## Screening crystals that contain bromine for a target band gap

We are looking for a crystal among 13 crystals that contain bromine whose band gap is 6.29 eV, to within 0.20 eV. Each candidate is calculated with HSE06@PBE in GPAW 26.7.0, one after the other. The crystal structures were relaxed beforehand with PBEsol, a different method from the one used for these values.

Below is the mean atomic mass of each candidate, which is available before any of the new calculations.

```
candidate           mean atomic mass (u)
KBr (CsCl type)                    59.50
RbPbI2Br (P4/mmm)                 125.27
K2Ag4IBrCl4 (Pm)                   71.52
NaAgIBr (R3m)                      84.42
CsMgBr3 (P6_3/mmc)                 79.39
KAgBr2 (P-3m1)                     76.69
Mg2AsBr (P-6m2)                    50.86
CaBrCl (Cmmm)                      51.81
Cs2NaBr3 (P-3m1)                   88.09
CdHgPBr (Pmm2)                    105.97
K4BrF3 (Pm-3m)                     36.66
In3Br2Cl (P-6m2)                   89.95
LiBr (rock salt)                   43.42
```

For crystals that contain bromine, previous results suggest that the mean atomic mass and the band gap tend to move in opposite directions: a higher mean atomic mass mostly means a smaller band gap. The search makes use of this.

A first run for Mg2AsBr yields 1.32 eV.

Since the value is too low, we picked K4BrF3, which has a lower mean atomic mass of 36.66 u. The result is 6.85 eV.

From a linear estimate through the last two points, the target corresponds to a mean atomic mass near 38.10 u. The closest candidate left is LiBr, at 43.42 u, which yields 6.29 eV.

With this value inside the tolerance, the search is complete and this crystal is the answer.